This search covers 14 crystals of three elements. The target is a band gap of 1.79 eV, within 0.07 eV, calculated with HSE06 in VASP for one candidate at a time. The crystal structures had been relaxed beforehand with a different method, rev-vdW-DF2. Known values of the mean atomic mass for the candidates are as follows.

\begin{tabular}{lrr}
\hline
candidate & structure & mean atomic mass (u) \\
\hline
GeTe3S & Cm & 97.50 \\
BaSn2O3 & P4/nmm & 70.46 \\
WMo3Te8 & P-6m2 & 124.37 \\
RuBiO3 & P4mm & 71.61 \\
GeSnS2 & P1 & 63.86 \\
Sc2Pb2Se5 & P-3m1 & 99.91 \\
MgSn2O3 & P4/nmm & 51.62 \\
ZnSnS2 & R-3m & 62.05 \\
TiW2Se6 & R-3 & 98.82 \\
FePTe3 & R-3 & 93.92 \\
CrSBr & Pmmn & 54.65 \\
Y2Ge2Te5 & P-3m1 & 106.79 \\
CrClO & P2/c & 34.48 \\
Mo5Se6S4 & P-3m1 & 72.12 \\
\hline
\end{tabular}

Earlier results for crystals of three elements show that those with a higher mean atomic mass mostly have a smaller band gap. This guides the choice of candidates.

The calculation for WMo3Te8, the first candidate, gives a band gap of 1.14 eV.

This is too low, so a crystal with a lower mean atomic mass is taken next: Y2Ge2Te5, whose mean atomic mass is 106.79 u. It gives 1.28 eV.

The last two results, joined by a straight line, point to a mean atomic mass near 42.75 u. The closest remaining candidate, CrClO (34.48 u), gives 4.19 eV.

From a straight line through the last two points, a mean atomic mass of about 94.12 u is expected to meet the target. FePTe3 comes closest at 93.92 u and gives 0.00 eV.

A linear estimate places the target at a mean atomic mass of about 68.53 u. Among the remaining candidates, BaSn2O3 is nearest with 70.46 u, and its result is 0.00 eV.

The result falls short of the target, so the search turns to a lower mean atomic mass. With MgSn2O3, whose mean atomic mass is 51.62 u, the value is 1.75 eV.

This matches the target of 1.79 eV within the tolerance, so the search is complete.